## Finding a crystal with the wanted density of states near the Fermi level among crystals that contain iron

Using PBEsol in VASP, we go through 12 crystals that contain iron one by one, looking for a density of states near the Fermi level of 0.675 states/eV per atom within 0.040 states/eV per atom. For the structures, we relied on a prior relaxation with PBE.

Below is the mean atomic mass for all candidates, known before the search starts.

<table>
<tr><th>candidate</th><th>mean atomic mass (u)</th></tr>
<tr><td>La2MnFeO6 (Fm-3m)</td><td>48</td></tr>
<tr><td>MnFeNi (I4mm)</td><td>56</td></tr>
<tr><td>FeRu (CsCl type)</td><td>78</td></tr>
<tr><td>Fe2Co3Ni5 (P4/mmm)</td><td>58</td></tr>
<tr><td>SrFeO2 (P4/mmm)</td><td>44</td></tr>
<tr><td>MnFe2 (CdI2 type)</td><td>56</td></tr>
<tr><td>FeNiO3 (R32)</td><td>33</td></tr>
<tr><td>MnFeCo3Ni3 (P4mm)</td><td>58</td></tr>
<tr><td>FeNi6Pt (Fm-3m)</td><td>75</td></tr>
<tr><td>Sc3FeC4 (Immm)</td><td>30</td></tr>
<tr><td>Li2FeIrO4 (R-3m)</td><td>41</td></tr>
<tr><td>MnFeNiPt (Pmmm)</td><td>91</td></tr>
</table>

Earlier results for crystals that contain iron show that those with a higher mean atomic mass mostly have a higher density of states near the Fermi level, which helps choose where to look next.

First up is Fe2Co3Ni5, with a density of states near the Fermi level of 1.396 states/eV per atom.

The result is too high, so the next mean atomic mass should be lower. Sc3FeC4 has 30 u. It gives 0.389 states/eV per atom.

From a straight line through the last two results, the target lies at a mean atomic mass of about 38 u. The best match left is Li2FeIrO4, with 41 u, and it gives 0.672 states/eV per atom.

With that, the crystal we were after is found, after three runs.